The aim was a product of resistivity and mean free path of 8.47 ×10⁻¹⁶ Ω m² for Sc (hcp), to within 0.03 ×10⁻¹⁶ Ω m², by adjusting the pressure. The calculations used PBE in VASP 6.6.1. Calculations can only be run at the following settings: 0, 1.5, 3 and 4.5 GPa.

At 0 GPa, the calculation gives 9.05 ×10⁻¹⁶ Ω m².

An extreme setting was used first, and the value it produced is too high. The remaining options are all on one side, so the next run is at 1.5 GPa, with the result 8.83 ×10⁻¹⁶ Ω m².

Linearly, the target would be reached at about 4.0 GPa. The nearest setting available is 4.5 GPa, and it yields 8.46 ×10⁻¹⁶ Ω m².

This meets the target within the tolerance. The search is complete after three runs.